Take SiSn (zinc blende). We change its thickness of a hydrogen-capped film with (110) faces until the ionisation energy is 4.820 eV, within 0.030 eV. The calculations are HSE06@PBE, done in GPAW. All structures had already been relaxed with PBE. The values here were calculated on those structures. There are runs at 4.3, 6.4, 8.6 and 10.7 Å. Those are the only settings we can use.

First try: 4.3 Å. That gives 5.344 eV. With the extreme setting yielding an excessive value in the first run, the remaining candidates all lie on a single side. The subsequent calculation at 6.4 Å returns 5.042 eV. Still short of the target, though moving the right way. At 8.6 Å we get 4.906 eV. The value improved but has not reached the target. So we continue to 10.7 Å, which gives 4.831 eV. This is close enough to 4.820 eV. We are done, after four runs.